**Choosing the strain along [0001] under uniaxial stress that gives ZnCdSiGeO6 (R3) its target density**

We seek the strain along [0001] under uniaxial stress at which ZnCdSiGeO6 (R3) has a density of 5.706 g/cm³ (tolerance 0.009 g/cm³). The density is calculated with PET-OMat-S, using UPET 0.3.1. Calculations can only be run at the following settings: 0, +1, +2 and +3 %.

The first run, at 0 %, gives 5.817 g/cm³. So far the result is too high, and stretching a crystal usually lowers its density. This points to +2 %, where we obtain 5.700 g/cm³. This falls within the tolerance, which ends the search. Exactly 5.706 g/cm³ corresponds, by interpolation, to about +1.90 %.